**Adjusting strain along [001] under uniaxial stress to reach a chosen effective hole mass in Ge2N2O (Cmc2_1)**

This workflow looks for the strain along [001] under uniaxial stress that brings the effective hole mass of Ge2N2O (Cmc2_1) to 1.422 mₑ, allowing a deviation of 0.010 mₑ, and answers the question with r2SCAN calculations in VASP. Runs are possible only at the following settings: -1.5, -1, -0.5 and 0 %.

The search begins at -1 %, where the calculation gives 1.525 mₑ. The value lies above the target. Since one run alone does not reveal the direction, a second run is made at -1.5 %, which gives 1.641 mₑ. From the last two points, a linear estimate places the target at roughly -0.56 %. The run at -0.5 %, the closest setting on offer, returns 1.445 mₑ. The last step moved the value in the right direction but not far enough, so the next run goes further, to 0 %, and gives 1.395 mₑ. The settings -0.5 % and 0 % are neighbours among those available, and the target of 1.422 mₑ lies between their results, yet neither result falls within the tolerance. The closest is -0.5 %, with 1.445 mₑ. A straight line between the two results reaches the target at about -0.27 %.